The search concerned Al2PN (R3m): at which biaxial strain in the (0001) plane would its strain normal to the plane be 1.06 %, within 0.10 %? It was carried out with LDA in GPAW. Calculations could be performed at -2.4, -1.2, +1.2 and +2.4 %, and at these settings alone.

The search began at -2.4 %, where the value came out at 1.41 %. So far the result had been too high. It is known that a crystal that is stretched in a plane usually gets thinner across it. The search therefore moved to +1.2 %, and this gave -0.59 %. The runs at -2.4 % and +1.2 % enclosed the target. The next setting, -1.2 %, was taken from between them and gave 0.67 %. Neither of the neighbouring settings -2.4 % and -1.2 % gave a result within the tolerance, although the target of 1.06 % lay between them. Of the two, -2.4 % was closer, with 1.41 %. By a straight line between the results, the target corresponded to about -1.8 %.

The following table gathers all the runs in the order in which they were made.

```
strain (%)  normal strain (%)
-2.4                     1.41
1.2                     -0.59
-1.2                     0.67
```